## Selection from crystals that contain germanium by formation energy

The aim was to find which of 12 crystals that contain germanium had a formation energy of −1.48 eV/atom, within 0.09 eV/atom. The formation energy was calculated for one candidate at a time with SevenNet-l3i5 in SevenNet.

The table below lists the mean nearest-neighbour distance of each candidate, taken from earlier calculations.

\begin{tabular}{lrr}
\hline
candidate & structure & mean nearest-neighbour distance (Å) \\
\hline
CoGe3 & P4\_2/mnm & 2.3619 \\
ZrTiGe2O6 & Pmm2 & 1.9077 \\
Si2GeSn3N8 & C2 & 1.8255 \\
Ge2Sn5C3 & P3m1 & 2.3807 \\
CaGe2O5 & C2/c & 1.8604 \\
ZrHfSi2Ge4O16 & C2/m & 1.8842 \\
SiGe5N8 & R-3m & 1.9295 \\
GeO2 & I4\_1/amd & 1.8947 \\
SiGe & C2/m & 2.4013 \\
SiGeSnPbO8 & P2 & 1.8982 \\
Rh6GePb & P-6m2 & 2.7339 \\
TaNb3Ge4Sb2As2 & I4mm & 2.7203 \\
\hline
\end{tabular}

Previous results for crystals that contain germanium indicated that the formation energy mostly rose with the mean nearest-neighbour distance, those with a larger mean nearest-neighbour distance having a higher formation energy. The search followed this. The first candidate was CoGe3, with a formation energy of −0.04 eV/atom. The value was above the target. A smaller mean nearest-neighbour distance was needed, and ZrHfSi2Ge4O16, at 1.8842 Å, gave −2.23 eV/atom. Since the value fell short of the target, SiGe5N8, with its larger mean nearest-neighbour distance of 1.9295 Å, was taken next, giving −0.14 eV/atom. Being too high, the result pointed to a smaller mean nearest-neighbour distance. GeO2 (1.8947 Å) was calculated next and gave −1.54 eV/atom. This was the crystal that was sought, and the search stopped after four runs.